At what strain along [0001] under uniaxial stress does the basal-plane Drude plasma energy of ScTe (NiAs type) come to 2.929 eV, within 0.020 eV? To find out, calculations were run with PBEsol in the unnamed plane-wave code. Calculations are available only at the settings -2.4, -1.2, 0, +1.2 and +2.4 %.

At -1.2 %, the first calculation yields 2.849 eV. This is too low. A single run does not show which way the setting should move, so a second run is made at -2.4 %. It gives 2.750 eV. The last two results, joined by a straight line, point to about -0.2 %. Since the nearest available setting is 0 %, the next run is made there. It gives 2.928 eV. This meets the target of 2.929 eV within the tolerance, and the search concludes after three runs.